Search over pressure for a prescribed Fermi velocity of Hg2BiBr (R-3m)

To identify the pressure giving a Fermi velocity of 6.30 ×10⁵ m/s (tolerance 0.07 ×10⁵ m/s) for Hg2BiBr (R-3m), we performed PBE calculations in the unnamed code at several settings. Runs are available at 0, 2, 4 and 6 GPa and at no other settings.

The initial setting of 0 GPa results in 5.74 ×10⁵ m/s. An undershoot at the very first run, which used the outermost setting, leaves a single direction open. Moving one step in that direction, to 2 GPa, gives 6.12 ×10⁵ m/s. The change is in the correct direction but too small. A run at 4 GPa, further along, gives 6.45 ×10⁵ m/s. No available setting meets the tolerance. The target, 6.30 ×10⁵ m/s, lies between the results for the neighbouring settings 2 GPa and 4 GPa, of which 4 GPa comes closer, at 6.45 ×10⁵ m/s. Interpolating linearly between them places the target at approximately 3.1 GPa.